# Finding a target longitudinal speed of sound among crystals that contain niobium

We search 10 crystals that contain niobium for a longitudinal speed of sound of 7.09 km/s, within 0.10 km/s, calculating one candidate at a time with PET-OMat-S in UPET 0.3.1.

From earlier calculations, each candidate has the following volume per atom:

```
candidate          volume per atom (Å³)
Ta2NbB2 (P4/mbm)                 12.774
K6NbSbSe8 (R3)                   33.984
TaNbW2 (F-43m)                   17.065
NbP (I4_1md)                     16.154
NbC (zinc blende)                14.369
NbCo2Ni (Pmm2)                   12.547
Nb3Sb (Pm-3n)                    18.810
Nb5W3 (Cmm2)                     17.413
TaNbV2CN3 (P4mm)                 10.091
Zr3Nb3SnSb (R3)                  20.568
```

Earlier results on crystals that contain niobium point to a trend: where the volume per atom is larger, the longitudinal speed of sound is mostly lower. This trend guides the choice.

For Nb3Sb, our first candidate, the longitudinal speed of sound is 5.03 km/s.

That is too low, so we turn to a crystal with a smaller volume per atom: TaNbV2CN3, with 10.091 Å³. It gives 7.04 km/s.

The result lies within the tolerance of the target, which makes this the crystal we seek.